The task is to find the share of S replaced by Te that puts the lattice parameter a of Zn2SeS (P-4m2) at 5.7845 Å, with a tolerance of 0.0200 Å. We calculate with Stillinger-Weber, using LAMMPS. The available settings are 0, 33.3, 66.7 and 100 %. There are no runs at any other setting.

First run, at 100 %: 5.8730 Å. We started at one end of the settings and landed too high. So the search continues on the only side left, with 33.3 %, giving 5.6668 Å. A linear estimate from the last two runs gives about 71 %. The closest available setting is 66.7 %, and it gives 5.7805 Å. 66.7 % gives 5.7805 Å, which meets the target of 5.7845 Å. That took three runs.

Written out in one place, the runs above in the order they were made:

```
share replaced (%)	a (Å)
100	5.8730
33.3	5.6668
66.7	5.7805
```